The surface energy of films with (10-10) faces that contain nickel: looking for a match

Which of 12 films with (10-10) faces that contain nickel has a surface energy of 1.45 J/m², within 0.07 J/m²? We calculate the surface energy with PET-OMat-S in UPET 0.3.1, one candidate at a time. For each candidate, the mean nearest-neighbour distance is already known from earlier calculations. The values are collected in the following table.

```json
[
  {"candidate": "LaZnNi(10-10)", "crystal structure": "P-62m", "film": "6.3 Å", "mean nearest-neighbour distance (Å)": 2.6701},
  {"candidate": "Co2NiSi6(10-10)", "crystal structure": "P-3m1", "film": "13.1 Å", "mean nearest-neighbour distance (Å)": 2.2979},
  {"candidate": "NiCu3Pt2(10-10)", "crystal structure": "P-3m1", "film": "9.3 Å", "mean nearest-neighbour distance (Å)": 2.5207},
  {"candidate": "CoNi(10-10)", "crystal structure": "R-3m", "film": "4.2 Å", "mean nearest-neighbour distance (Å)": 2.3595},
  {"candidate": "Al3NiCu2(10-10)", "crystal structure": "P-3m1", "film": "3.6 Å", "mean nearest-neighbour distance (Å)": 2.4702},
  {"candidate": "NiRuSi(10-10)", "crystal structure": "P-62m", "film": "11.5 Å", "mean nearest-neighbour distance (Å)": 2.3850},
  {"candidate": "MnNi(10-10)", "crystal structure": "R-3m", "film": "7.7 Å", "mean nearest-neighbour distance (Å)": 2.4362},
  {"candidate": "ZnNiTe2(10-10)", "crystal structure": "P-3m1", "film": "11.0 Å", "mean nearest-neighbour distance (Å)": 2.6591},
  {"candidate": "Fe3Co3NiPd2(10-10)", "crystal structure": "P31m", "film": "7.7 Å", "mean nearest-neighbour distance (Å)": 2.4364},
  {"candidate": "NiSe(10-10)", "crystal structure": "NiAs type", "film": "9.5 Å", "mean nearest-neighbour distance (Å)": 2.4582},
  {"candidate": "NiTe(10-10)", "crystal structure": "NiAs type", "film": "10.3 Å", "mean nearest-neighbour distance (Å)": 2.5967},
  {"candidate": "TiAl3Ni2(10-10)", "crystal structure": "P-3m1", "film": "4.8 Å", "mean nearest-neighbour distance (Å)": 2.4327}
]
```

When choosing among films with (10-10) faces that contain nickel, it helps that a larger mean nearest-neighbour distance has mostly gone with a lower surface energy in earlier results for such crystals. We let this guide the search.

1. The search opens with ZnNiTe2(10-10), whose calculated surface energy is 0.18 J/m².
2. The value lies below the target, so we turn to NiSe(10-10), whose mean nearest-neighbour distance of 2.4582 Å is smaller. It comes out at 0.45 J/m².
3. The result is below the target. We therefore move to a smaller mean nearest-neighbour distance and try CoNi(10-10) (2.3595 Å), which gives 2.40 J/m².
4. Joining the last two results with a straight line points to a mean nearest-neighbour distance of about 2.4076 Å. Among the remaining crystals, NiRuSi(10-10) is closest with 2.3850 Å. It yields 2.06 J/m².
5. A straight line through the last two results puts the target at a mean nearest-neighbour distance of about 2.4307 Å. Of the candidates left, TiAl3Ni2(10-10) comes nearest (2.4327 Å), and it gives 1.43 J/m².

With that, this crystal meets the target of 1.45 J/m², and no further candidates need checking.